## Searching crystals of three elements for a given minimum direct gap

Target: a minimum direct gap of 1.40 eV, within 0.10 eV. Candidates: 12 crystals of three elements. Each is calculated in turn with PBE, using GPAW 26.7.0 with local orbitals. Relaxation of the structures was done first, with PBEsol. For all candidates, the mean atomic mass is already available:

| candidate | mean atomic mass (u) |
|---|---|
| MgZr2O5 (Cmcm) | 35.8 |
| GaCuSe2 (I-42d) | 72.8 |
| ZrGeO4 (Cmmm) | 38.0 |
| Li4SnO4 (P-1) | 23.4 |
| BeHgS2 (R3m) | 68.4 |
| Pb2SeS (P4/mmm) | 131.4 |
| ZrCoP (half-Heusler) | 60.4 |
| SiGeO4 (Pmn2_1) | 27.5 |
| Si3SnO8 (Cmmm) | 27.6 |
| Al2GaAs3 (Imm2) | 58.1 |
| Si3SnO8 (C2) | 27.6 |
| B4Sb3P (Cm) | 54.9 |

The choice uses a trend from earlier results for crystals of three elements: where the mean atomic mass is higher, the minimum direct gap is mostly smaller.

Si3SnO8 (C2) is calculated first and gives 3.58 eV.

Too high, so next a crystal with a higher mean atomic mass: GaCuSe2, at 72.8 u. It gives 0.18 eV.

Linear estimate from the last two results: mean atomic mass about 56.6 u. The nearest remaining candidate, Al2GaAs3 at 58.1 u, gives 1.45 eV.

This is the crystal sought, and the search stops here after three runs.